Crystals that contain platinum: selection of a candidate by elastic constant C13

This search examines 14 crystals that contain platinum for an elastic constant C13 of 47 GPa, with a tolerance of 7 GPa. Each candidate is calculated individually with PET-OMAD-S, using UPET.

The volume per atom of each candidate is known from earlier calculations and is listed below.

| candidate | volume per atom (Å³) |
|---|---|
| Pt2BrN (P-4m2) | 16.23 |
| PtPbTeSe (P4/mmm) | 23.88 |
| InPt5P (P4/mmm) | 15.51 |
| Ba2NiPtS6 (P3m1) | 21.69 |
| Al2InPt (P-3m1) | 20.14 |
| LaZnPt2 (P4/mmm) | 18.65 |
| Al4Pt (I4/mmm) | 15.41 |
| LiZnPt2 (P4/mmm) | 13.12 |
| GaPt6Pb (P4/mmm) | 15.81 |
| Pd2PtBi3 (R-3c) | 22.23 |
| VPt (P4/mmm) | 13.75 |
| La2ZnPtGe2 (P-6m2) | 22.49 |
| Pt6SiGe2 (P-6) | 14.92 |
| PtRu5 (P-6m2) | 13.59 |

The choice of candidates is guided by earlier results for crystals that contain platinum, in which a larger volume per atom mostly accompanies a lower elastic constant C13.

The search begins with LaZnPt2, which gives 107 GPa. As the result exceeds the target, the next candidate should have a larger volume per atom. La2ZnPtGe2, at 22.49 Å³, is chosen and yields 51 GPa. This result matches the target within the tolerance, so the crystal is the one being looked for. The search required two runs.